At which biaxial strain in the (10-10) plane does the density of Si3N4 (P31c) come to 3.01 g/cm³, within 0.01 g/cm³? I answered this with calculations using PET-OMat-S in UPET. Only 0, +0.8, +1.6 and +2.4 % can be used as settings.

I started at 0 %, which gives 3.12 g/cm³. The value so far is too high. Since stretching a crystal usually lowers its density, I moved to +1.6 %, which gave 3.05 g/cm³. A straight line through the last two runs reaches the target at about +2.51 %. The nearest available setting is +2.4 %, which gives 3.02 g/cm³. This is within the tolerance of the target, so I stopped the search here.